Screening crystals of space group P3m1 that contain nitrogen for a target effective hole mass

Goal: an effective hole mass of 0.72 mₑ, within 0.03 mₑ, among 11 crystals of space group P3m1 that contain nitrogen. Candidates are run singly with LDA in CP2K. Geometries come from an earlier relaxation with r2SCAN.

For each candidate, the band gap is available from earlier calculations. The values are as follows.

```
candidate  band gap (eV)
Sc5Al3N8           1.297
GaBN2              3.035
AlIn2N3            0.391
Al5BN6             4.357
ScIn2N3            0.682
YInAsN             0.717
Al5InN6            1.542
ScGa5N6            2.011
ScIn5N6            0.298
Al2BN3             4.403
Ga5InN6            0.816
```

Earlier results for crystals of space group P3m1 that contain nitrogen mostly pair a larger band gap with a larger effective hole mass. The next candidate is chosen on that basis. ScIn2N3 is calculated first and gives 0.42 mₑ. ScGa5N6 follows, chosen for its larger band gap of 2.011 eV. Result: 0.54 mₑ. Linear estimate: band gap near 4.004 eV. The nearest remaining candidate, Al5BN6 at 4.357 eV, gives 0.85 mₑ. Estimating linearly, the target corresponds to a band gap of about 3.373 eV. GaBN2, at 3.035 eV, is run next and gives 0.72 mₑ. With this result inside the tolerance, this crystal is the answer. The search ends.